The task is to pick, from 10 crystals that contain indium, one with a band gap of 1.0 eV, allowing 0.1 eV either way. The band gap of each candidate is calculated with PBEsol in SIESTA 5.4.2, one at a time. Keep in mind that a different method, PBE, was used to relax the crystal structures before these calculations were done. The mean atomic mass is already known for every candidate and is listed in the table below.

\begin{tabular}{lrr}
\hline
candidate & structure & mean atomic mass (u) \\
\hline
In2O3 & Pbcn & 55.5 \\
Sc2InN3 & P-3m1 & 41.1 \\
In5SbAsP3 & R3m & 86.4 \\
In3Pd8Sn & P-6m2 & 109.5 \\
In3O4 & Fd-3m & 58.4 \\
Al3InO6 & Cm & 29.2 \\
Mg2GaIn3O8 & R-3m & 42.2 \\
Al3InP4 & P3m1 & 40.0 \\
Sc4In3N7 & R-3m & 44.5 \\
Al3Ga3In2N8 & Pm & 39.5 \\
\hline
\end{tabular}

For crystals that contain indium, earlier results show that the mean atomic mass and the band gap mostly move in opposite directions, so that a higher mean atomic mass goes with a smaller band gap. We used this trend to pick the next candidate.

We start with In2O3. Its band gap is 0.6 eV. This is too low, so we next take a crystal with a lower mean atomic mass: Sc4In3N7, whose mean atomic mass is 44.5 u. It gives 1.0 eV. This crystal is therefore the one we set out to find, with 1.0 eV as the target, and no further candidates needed checking.